Finding a crystal with a chosen effective hole mass among crystals of space group C2

Task: among 12 crystals of space group C2, find one with an effective hole mass of 0.082 mₑ, within 0.010 mₑ. I compute one candidate at a time, using r2SCAN in the unnamed plane-wave code.

Earlier calculations give the band gap of each candidate:

| candidate | band gap (eV) |
|---|---|
| Ga3In2As5 | 0.53 |
| Cd2Sn2AsP3 | 0.56 |
| Al4GaIn5Sb8As2 | 0.62 |
| MgGa2Te2Se2 | 1.99 |
| Si5Ge6Sn | 0.70 |
| Cd2Ge2AsP3 | 0.95 |
| Mg2Cd2HgTeSe4 | 1.41 |
| Mg2GeSnAs2P2 | 1.55 |
| Cd2Si2AsP3 | 1.53 |
| Ga3InB2P6 | 1.27 |
| Ga4Cu2P2SeS3 | 0.73 |
| AlGa2Ag3Se6 | 0.64 |

Earlier results for crystals of space group C2 show that those with a larger band gap mostly have a larger effective hole mass. I use this to choose candidates.

1. The first calculation, for Ga3InB2P6, gives 0.292 mₑ.
2. That is above the target. Next is Ga3In2As5, with a smaller band gap of 0.53 eV. Result: 0.082 mₑ.

That is the crystal sought. I needed two runs to find it.